Which pressure gives MgAlInO4 (R3m) the wanted lattice parameter a

I looked for the pressure at which the lattice parameter a of MgAlInO4 (R3m) comes to 3.296 Å, within 0.001 Å, using PBE in VASP. We can only run the calculations at 0, 1.5, 3 and 4.5 GPa.

I started at 0 GPa, which gives 3.316 Å. The value so far is too high. Since pressure usually shortens the lattice parameters, the next run was 1.5 GPa, which gave 3.306 Å. A straight line through the last two runs reaches the target at about 3.0 GPa. The nearest available setting is 3 GPa, which gives 3.296 Å. That is within the tolerance of the target, so the search ends here.